The pressure at which the lattice parameter a of MgAu (CsCl type) reaches 3.204 Å within 0.007 Å is sought. It is determined by PW91 calculations with GPAW. Calculations can be carried out only at 0, 5, 10 and 15 GPa.

The calculation at 0 GPa yields 3.307 Å.

It is known that pressure usually shortens the lattice parameters. With the current value too high, 5 GPa was therefore chosen next, and 3.248 Å was obtained.

A linear estimate from the last two runs puts the target near 8.7 GPa. At 10 GPa, the closest setting available, 3.202 Å is obtained.

Since the target is reached within the tolerance, the search is complete.